Which of 15 crystals of space group P-42m has a minimum direct gap of 3.03 eV, within 0.08 eV? This is found by calculations with LDA in GPAW 26.7.0, one candidate at a time.

The mean nearest-neighbour distance of each candidate is known from earlier calculations. The values are listed below.

```
candidate   mean nearest-neighbour distance (Å)
AlGa2InAs4                                2.465
AlGaIn2Sb4                                2.675
Mg4Te2SeS                                 2.546
Al2GaBAs4                                 2.241
AlGaIn2As4                                2.488
Cu2HgI4                                   2.591
Ga4SbAs2P                                 2.430
In2CdSe4                                  2.583
Al4SbAsP2                                 2.420
AlGaIn2N4                                 1.965
Al4Bi2SbAs                                2.568
ZrHf2TiS8                                 2.430
ScAlGa2N4                                 1.932
Ag2HgI4                                   2.761
Al2GaInN4                                 1.933
```

Among crystals of space group P-42m, a larger mean nearest-neighbour distance has mostly been found together with a smaller minimum direct gap. The choice of candidates is guided by this. The first choice is Al2GaBAs4, with a result of 0.98 eV. The value is too low. The next candidate, Al2GaInN4, has a smaller mean nearest-neighbour distance (1.933 Å). For it, 2.07 eV is obtained. Too low a value is found. Next comes ScAlGa2N4, whose mean nearest-neighbour distance is smaller, at 1.932 Å. The result is 3.07 eV. This crystal meets the requirement. The search is finished after three runs.